The question here is which of the 10 crystals of space group I-4m2 comes to a Debye temperature of 454 K, to within 20 K. Calculations are done one candidate at a time, with PET-MAD-S 1.6 in UPET. Earlier calculations give the following values of mean nearest-neighbour distance for the candidates:

```
candidate	mean nearest-neighbour distance (Å)
AlGa2N3	1.9204
Al2GaSbAs2	2.5093
TiNbCN	2.1594
MgCd4Se5	2.6301
Si2GeSnC2	2.0664
AlGa4P5	2.3613
Al2Ga2B3As7	2.2543
AlB2As3	2.1674
Al3As2P	2.4224
LaGa3Ag	2.6945
```

The choice was guided by earlier results for crystals of space group I-4m2: where the mean nearest-neighbour distance is larger, the Debye temperature is mostly lower.

Si2GeSnC2 is calculated first and gives 551 K.

The value is above the target, so AlB2As3 is chosen for its larger mean nearest-neighbour distance of 2.1674 Å. Its result is 530 K.

Draw a straight line through the last two results. It reaches the target near a mean nearest-neighbour distance of 2.5329 Å. The closest remaining candidate is Al2GaSbAs2 (2.5093 Å), and it gives 320 K.

Taking the last two results as points on a straight line places the target at a mean nearest-neighbour distance near 2.2911 Å. With 2.2543 Å, Al2Ga2B3As7 is the nearest remaining candidate. It gives 449 K.

The search ends with this crystal, whose result is within the tolerance.